### Looking for a target band gap among sheets that contain tellurium

Using r2SCAN+D4 in the unnamed plane-wave code, we calculate the band gap of 10 sheets that contain tellurium one by one until one comes within 0.050 eV of 1.207 eV.

The table below lists the mean nearest-neighbour distance for each candidate, as found in earlier calculations.

| candidate | form | mean nearest-neighbour distance (Å) |
|---|---|---|
| In6TeSe3S2 | single layer | 2.6146 |
| Bi2Te3 | 3 layers | 3.0990 |
| Al5InTeSe3S2 | single layer | 2.4215 |
| In6Te2Se3S | 2 layers | 2.6436 |
| Sb2Te3 | single layer | 3.0273 |
| In4TeSeS2 | single layer | 2.5838 |
| In2TeSe | 2 layers | 2.7427 |
| Al6TeSe3S2 | single layer | 2.4116 |
| GaInTe2 | single layer | 2.6850 |
| Al4In2TeSe3S2 | single layer | 2.4260 |

For sheets that contain tellurium, earlier results suggest that the mean nearest-neighbour distance and the band gap tend to move in opposite directions: a larger mean nearest-neighbour distance mostly means a smaller band gap. That guides which candidate to try. The first candidate, In6TeSe3S2, gives 2.019 eV. That is too high, so we pick a crystal with a larger mean nearest-neighbour distance next: Sb2Te3, whose mean nearest-neighbour distance is 3.0273 Å. It gives 0.933 eV. To bring the value up, we choose a crystal with a smaller mean nearest-neighbour distance, namely GaInTe2 (2.6850 Å). The result is 1.772 eV. To bring the value down, we choose a crystal with a larger mean nearest-neighbour distance, namely In2TeSe (2.7427 Å). The result is 1.182 eV. This crystal meets the target of 1.207 eV within the tolerance, and the search ends.